The aim is to find the share of As replaced by P at which AlGa3SbAs3 (Cm) has a lattice parameter b of 4.067 Å (tolerance 0.007 Å). Calculations were run with PBE in SIESTA. The available settings are limited to 0, 33.3, 66.7, 83.3 and 100 %.

Starting at 0 %, the value obtained is 4.183 Å.
The first run used a setting at one end of the available range, and its value was too high. Only settings on one side therefore remain, and the next is 33.3 %, which gives 4.134 Å.
On a straight-line estimate the target falls at about 79 %, so the next run is at the nearest setting, 83.3 %. It gives 4.069 Å.
As this is close enough to the target of 4.067 Å, no further runs were needed.